We now use SIESTA and PBEsol+D3(BJ) to find out at what pressure the change in volume per atom of CdSe (zinc blende) comes to −3.06 %, allowing a tolerance of 0.30 %. Each calculation has to use one of the settings listed here: 2, 4, 6 and 8 GPa.

The first run, at 6 GPa, gives −7.75 %.

Since the result is too low and one point tells us nothing about the direction, we add a run at 2 GPa. This gives −3.12 %.

This is within the tolerance, so the search ends here.